A screen of crystals that contain hydrogen for a chosen density

Which of 14 crystals that contain hydrogen has a density of 4.11 g/cm³, within 0.30 g/cm³? The density is calculated for one candidate at a time with PBE in VASP 6.6.1.

The candidates are listed below together with their mean atomic mass, which does not need to be calculated.

| candidate | structure | mean atomic mass (u) |
|---|---|---|
| CaLuH5 | P4/mmm | 31 |
| TaH3 | P6_3/m | 46 |
| PbH2 | P6_3/mmc | 70 |
| InH2F3 | P-4m2 | 29 |
| InH2F3 | P6/mmm | 29 |
| Tl2H3 | R-3m | 82 |
| Hf3H4 | P-3m1 | 77 |
| Ga2H3 | Pm-3m | 28 |
| HfH5 | P-62m | 31 |
| MgH2 | I4_1/amd | 9 |
| MgMoH4 | P4/mmm | 21 |
| ZrH5 | C2/m | 16 |
| TaH4 | I4/m | 37 |
| SbH | Pmmn | 61 |

Previous results for crystals that contain hydrogen point to a common trend, in which candidates with a higher mean atomic mass mostly have a higher density. This trend is used to pick the next candidate.

For the first candidate, Hf3H4, the calculation gives 11.64 g/cm³.

Since the value is too high, a candidate with a lower mean atomic mass is chosen next. This is MgMoH4, whose mean atomic mass is 21 u, and its result is 4.49 g/cm³.

By a straight line through the two latest results, the target lies near a mean atomic mass of 18 u. So next is ZrH5, at 16 u: 4.22 g/cm³.

This crystal is the one that was looked for, so the search ends here.